Suppose we want the uniaxial stress of SiO2 (P4_12_12) to be 1.22 GPa, within 0.10 GPa. At which strain along [110] under uniaxial stress does this happen? We find out through calculations with PBE, run in VASP. Only -2, -1, +1 and +2 % are available as settings for the runs, and any answer must be chosen from among them.

To get started, we calculate at +1 % and obtain 0.57 GPa. With a value that is too low, we can use what physics tells us to pick the next setting. In this case more stretching needs more tensile stress, which points toward +2 %, and that setting gives 1.15 GPa. This is close enough to 1.22 GPa to count as a match, so no further runs are needed. In total we made two runs.